At which pressure does KNb2BiO6 (P4/mmm) reach a volume per atom of 12.685 Å³, within 0.030 Å³? We determine this by PET-MAD-S 1.6 calculations with UPET. No settings other than 0, 2.5, 5 and 10 GPa can be used for a run.

The first run, at 0 GPa, gives 13.010 Å³. Known from physics: pressure lowers the volume per atom. With the current value too high, the search moves to 2.5 GPa and obtains 12.847 Å³. From a linear estimate through the two most recent runs, the target should lie at about 5.0 GPa. The next run is at 5 GPa, the nearest available setting, and gives 12.696 Å³. The search ends at 5 GPa: the value 12.696 Å³ meets the target of 12.685 Å³, after three runs.